This search seeks the biaxial strain in the (010) plane at which the density of states near the Fermi level of TiTaAl6 (Cmmm) equals 0.294 states/eV per atom within 0.005 states/eV per atom, computed with r2SCAN in GPAW. Calculations are available only at -3, -1.5, 0, +1.5 and +3 %.

The run at 0 % returns 0.273 states/eV per atom. Too low, but the trend is not yet known. A second run at +3 % yields 0.327 states/eV per atom. The linear estimate is about +1.2 %. Its nearest available setting, +1.5 %, returns 0.297 states/eV per atom. The target is reached at +1.5 %, with 0.297 states/eV per atom.